A search among crystals of space group P6_3/mmc for a chosen density

Which of 12 crystals of space group P6_3/mmc has a density of 6.51 g/cm³, within 0.20 g/cm³? The density is calculated for one candidate at a time, with r2SCAN in VASP. For every candidate, the mean atomic mass is known in advance:

| candidate | mean atomic mass (u) |
|---|---|
| MgAl3 | 26 |
| LaAlO3 | 43 |
| Ta3Al | 142 |
| Ti2Ga | 55 |
| Zr3CN2 | 52 |
| ScAlCd4O7 | 49 |
| NaNbSe2 | 68 |
| SiO2 | 20 |
| Nb4VSe8 | 81 |
| Nb2PC | 57 |
| LaN | 76 |
| Ti2GaSi | 48 |

Earlier results for crystals of space group P6_3/mmc show a trend. Those with a higher mean atomic mass mostly have a higher density. This guides the choice.

The search begins with NaNbSe2. It gives 5.58 g/cm³. That is too low. So a crystal with a higher mean atomic mass comes next: Nb4VSe8, whose mean atomic mass is 81 u. It gives 6.49 g/cm³. Close enough. This is the crystal with a result near 6.51 g/cm³, and no more candidates are needed.